At what strain along [11-20] under uniaxial stress does the uniaxial stress of BN (P-6m2) reach -7.63 GPa, to within 0.80 GPa? We answer this with GFN1-xTB calculations in tblite 0.8.0. Calculations are available only at -1, -0.5, +0.5 and +1 %, so the answer has to be one of these settings.

A first calculation at -0.5 % yields -3.88 GPa. The value so far is too high. Since more stretching needs more tensile stress, the next setting to try is -1 %, which gives -7.86 GPa. We have thus reached -7.63 GPa within the tolerance, and the search finishes here.